We search 11 crystals that contain tin for one with an elastic constant C12 of 76.3 GPa, within 2.0 GPa. One candidate at a time is calculated with PET-OMAD-S+D3(BJ) in UPET. Each candidate's volume per atom is known from earlier calculations. The values are:

```
candidate,volume per atom (Å³)
Sn3N4 (I-43d),14.3
MgSnN2 (I-42d),13.7
Mg2SiSnN4 (I-4),12.0
Ge3Sn3N8 (P-6),13.7
Si2SnC3 (P3m1),11.9
SnO2 (P4_2/mnm),12.0
Cs2Sn2Br3Cl3 (P4mm),34.4
Si4SnC5 (P3m1),11.2
Si5SnC6 (P3m1),11.0
Mg4SiSn3N8 (P3m1),12.9
SrSnO3 (cubic perovskite),13.1
```

Among crystals that contain tin, a larger volume per atom mostly goes with a lower elastic constant C12, as earlier results show. We use this to choose among the candidates.

Candidate 1 is Cs2Sn2Br3Cl3, with a calculated elastic constant C12 of 6.3 GPa.

This is too low, so the next candidate should have a smaller volume per atom. We take MgSnN2, whose volume per atom is 13.7 Å³. It gives 107.2 GPa.

Too high. Following the rule of thumb, we pick Sn3N4, with a larger volume per atom of 14.3 Å³. The result is 75.4 GPa.

This result is within the tolerance, so this is the crystal being sought.